We want the electron affinity of CdTe (wurtzite) to equal 3.707 eV, within 0.030 eV. The setting we vary is the thickness of a film with (10-10) faces. Each run is an HSE06 calculation in the unnamed code. Keep in mind how the structures were prepared. They were relaxed earlier with PBE. Only the following settings can be chosen for a run: 4, 8.1, 12.1 and 16.2 Å.

We begin at 16.2 Å. The first run gives 3.943 eV.

The first run sat at one end of the range of settings, and its result came out too high. That leaves settings on one side only. The next run, at 8.1 Å, gives 3.687 eV. This result is within the tolerance. No more runs are needed.